### Tuning the minimum direct gap of LaGa2BiO6 (P4/mmm) by pressure

The question here is which pressure gives LaGa2BiO6 (P4/mmm) a minimum direct gap of 3.40 eV, within 0.02 eV. We calculate the minimum direct gap with mBJ, using VASP 6.6.1. The crystal structures come from an earlier relaxation with PBE. The calculations are possible at 0, 3, 6, 9 and 12 GPa and at no other setting.

The first run, at 0 GPa, gives 3.30 eV. I start at one end of the range, and the result falls short. This leaves settings on one side only. With 3 GPa, the value becomes 3.39 eV. The result falls within the tolerance, so no further run is needed.